## Search for the strain along [0001] under uniaxial stress that gives Al2Ga3As3N2 (R3m) a target mean nearest-neighbour distance

The question is at which strain along [0001] under uniaxial stress the mean nearest-neighbour distance of Al2Ga3As3N2 (R3m) reaches 2.183 Å, within 0.001 Å. Calculations with PBE in VASP answer it. Only the settings -2.25, -1.5, -0.75 and 0 % are available for runs.

A first run at 0 % gives 2.194 Å. Status: the value is too high. Known relation: stretching a crystal usually moves its atoms apart. Next setting: −0.75 %. Result: 2.190 Å. A linear estimate from the last two runs gives about −2.06 %. The closest setting available is −2.25 %. The run there gives 2.183 Å. The tolerance is met. The search concludes with three runs in total.